Biaxial strain in the (0001) plane needed for a given minimum direct gap in GaInS2 (P-6m2)

For GaInS2 (P-6m2), the aim is to locate the biaxial strain in the (0001) plane at which the minimum direct gap equals 1.02 eV within 0.02 eV. The runs below were done with r2SCAN+D3(BJ) in VASP 6.6.1. The crystal structures used here had been relaxed beforehand with PBE+D3(BJ). For this question the available runs cover 0, +0.75, +1.5 and +2.25 % only.

At 0 %, the starting point, the calculation yields 1.47 eV. Too high at the extreme setting, so the next run moves inward. At +0.75 % the result is 1.32 eV. A straight line through the last two runs reaches the target at about +2.25 %. The nearest available setting is +2.25 %, which gives 1.02 eV. The result lies within the allowed deviation from the target, so the search ends after three runs.